At what strain along [0001] under uniaxial stress does Ba3MgNb2O9 (P-3m1) reach a volume per atom of 13.607 Å³, within 0.010 Å³? I worked it out with r2SCAN calculations in VASP. I can only run the calculations at -3.6, -2.4, -1.2 and 0 %, so the answer has to come from one of those settings.

First I tried -2.4 %. That gives 13.509 Å³.
The result so far is too low, and stretching a crystal usually gives it more volume. That points to -1.2 %, and the run there gave 13.602 Å³.
That meets the target within the tolerance, after two runs.